Calculations with PBEsol in GPAW were used to find the share of Se replaced by S at which the density of HgSe (wurtzite) came to 7.894 g/cm³, to within 0.020 g/cm³. Runs were available for 0, 25, 50, 75 and 100 %, and only for these.

The first run, at 100 %, gave 7.545 g/cm³. The value from the first run was too low. That run had used an extreme setting, so all remaining settings lay on one side of it, and 50 % came next, giving 7.797 g/cm³. A linear estimate from the last two runs put the target at about 31 %. The run was made at 25 %, the closest setting available, and gave 7.899 g/cm³. The search ended here, since the result was within the tolerance.

Every run mentioned above appears in the table that follows, ordered as it was carried out.

```
share replaced (%)	density (g/cm³)
100	7.545
50	7.797
25	7.899
```